# Search among crystals that contain oxygen for a given density

Among 11 crystals that contain oxygen, which one reaches a density of 6.84 g/cm³ within 0.20 g/cm³? r2SCAN calculations in the unnamed plane-wave code test one candidate at a time. The mean atomic mass of each candidate is already known:

\begin{tabular}{lrr}
\hline
candidate & structure & mean atomic mass (u) \\
\hline
CaMn2Si4O12 & C2 & 23.9 \\
ZrHf2SnO8 & Pmm2 & 57.9 \\
Ba2NbPbO6 & Amm2 & 67.1 \\
Y2Si2O7 & P2\_1/m & 31.5 \\
Al2In2S5O & C2 & 46.0 \\
AlGaAg2O4 & R-3m & 47.1 \\
MgO & P6\_3/mmc & 20.2 \\
TiSi3O8 & P3m1 & 21.7 \\
Sr2InCu3O7 & Pmmm & 45.6 \\
Ba3P2O8 & R-3m & 46.3 \\
Mg2SiO4 & P-3m1 & 20.1 \\
\hline
\end{tabular}

The search is guided by a trend seen in earlier results for crystals that contain oxygen: where the mean atomic mass is higher, the density is mostly higher as well.

Starting with CaMn2Si4O12, the result is 3.55 g/cm³. Since the value lies below the target, AlGaAg2O4 is chosen next for its higher mean atomic mass of 47.1 u. It yields 6.80 g/cm³. Its result meets the target of 6.84 g/cm³ within the tolerance, and the search among the crystals ends.